**Screening crystals of space group Cm for a target band gap**

Which of 9 crystals of space group Cm has a band gap of 2.048 eV within 0.080 eV is determined by r2SCAN+D3(BJ) calculations in the unnamed plane-wave code, one candidate at a time. The underlying structures come from a prior relaxation with PBE.

For all candidates, the mean atomic mass is known beforehand:

```
candidate   mean atomic mass (u)
Ga3InBi4                     145
Sc2Al2InN5                    33
Sc2Ga2InN5                    41
Ga3InSb4                     101
Ga3InN4                       48
Si3Ge4Sn2C                    62
Ga3InP4                       56
Ga4SbAs2P                     73
GaIn2Sb3                     111
```

For crystals of space group Cm, earlier results show that a higher mean atomic mass mostly goes with a smaller band gap, and the choice of candidates follows this. We start with Ga3InP4, which gives 1.317 eV. The value is below the target. A candidate with a lower mean atomic mass, Sc2Al2InN5 at 33 u, gives 2.084 eV. This is within tolerance of the target, 2.048 eV, so this crystal is the one sought. The search took two runs.